Which value of the pressure gives TaSe2 (P6_3/mmc) the wanted Drude plasma energy

We sought the pressure at which the Drude plasma energy of TaSe2 (P6_3/mmc) reaches 2.84 eV, within 0.02 eV. The Drude plasma energy was calculated with PBE+D3(BJ) in VASP 6.6.1. Only 0, 1, 2 and 4 GPa are available as settings for the runs.

A first calculation at 1 GPa yields 2.99 eV.

This is too high. To find the direction, we made a second run at 2 GPa, which gives 3.09 eV.

A straight line through the last two runs reaches the target at about −0.5 GPa. The nearest available setting is 0 GPa, which gives 2.83 eV.

The result is close enough to 2.84 eV, so no further runs were needed.